The target was a density of 4.563 g/cm³ for MgAu2F12 (P-4m2), within 0.020 g/cm³, reached by varying the pressure. The calculations used PET-OMat-S+D3(BJ) in UPET. Runs were possible only at 0, 0.5, 1, 1.5 and 2 GPa.

The search started at 2 GPa, which gave 4.912 g/cm³.

The value so far was too high. Since pressure raises the density, the next run used 1 GPa, which gave 4.758 g/cm³.

A straight line through the two latest runs gave about -0.27 GPa for the target, so the next run was at 0 GPa, the closest available. It gave 4.565 g/cm³.

Target met at 0 GPa, with 4.565 g/cm³, after three runs.